## The bulk modulus across crystals with the fcc structure and the search for a target value

Using PBE+rVV10L in VASP, we calculate the bulk modulus of 12 crystals with the fcc structure one by one until one reaches 51 GPa within 8 GPa.

Previous calculations supply the mean nearest-neighbour distance for each candidate, listed here.

```
candidate	mean nearest-neighbour distance (Å)
Ni	2.4766
Fe	2.4531
Ru	2.6861
Rh	2.6979
Pt	2.7959
Au	2.9233
Co	2.4787
Pd	2.7716
Al	2.8494
Sn	3.3885
Ag	2.9074
Cu	2.5562
```

Earlier work on crystals with the fcc structure shows the bulk modulus mostly falling as the mean nearest-neighbour distance rises, so candidates with a larger mean nearest-neighbour distance are expected to have a lower bulk modulus. For Ni, the first candidate, we obtain a bulk modulus of 206 GPa. Since the value lies above the target, we choose a larger mean nearest-neighbour distance and calculate Au (2.9233 Å), which gives 152 GPa. Too high. The next candidate, Sn, has a larger mean nearest-neighbour distance (3.3885 Å) and yields 50 GPa. This crystal is the one the search looks for, so it ends here.